## Locating a specified minimum optical phonon frequency among crystals of the NiAs type

This memo records a search among 11 crystals of the NiAs type for a minimum optical phonon frequency of 91.8 cm⁻¹ within 5.0 cm⁻¹, calculating one candidate at a time with PBE in SIESTA 5.4.2. Candidate mean nearest-neighbour distances from earlier calculations are tabulated below.

```
candidate,mean nearest-neighbour distance (Å)
TiGe,2.64
HfN,2.28
SiGe,2.66
TiAs,2.62
TaGe,2.74
BaS,3.22
ZnS,2.56
AlP,2.54
AuHg,2.83
NiB,1.94
GeSn,2.95
```

The choice of candidate follows a trend seen in earlier results for crystals of the NiAs type. There, a larger mean nearest-neighbour distance mostly comes with a lower minimum optical phonon frequency.

Candidate 1: TiAs. Result: 183.5 cm⁻¹.

The result is above the target, so the next candidate has a larger mean nearest-neighbour distance: BaS, at 3.22 Å. It gives 46.5 cm⁻¹.

From a straight line through the two latest results, the target corresponds to a mean nearest-neighbour distance of about 3.02 Å. The next candidate is GeSn, at 2.95 Å, with a result of 66.0 cm⁻¹.

The result is below the target, so the next candidate has a smaller mean nearest-neighbour distance: AuHg, at 2.83 Å. It gives 69.1 cm⁻¹.

Since the value falls short of the target, TaGe is chosen next for its smaller mean nearest-neighbour distance of 2.74 Å. Result: 94.9 cm⁻¹.

This crystal meets the target of 91.8 cm⁻¹ within tolerance. The search ends after five runs.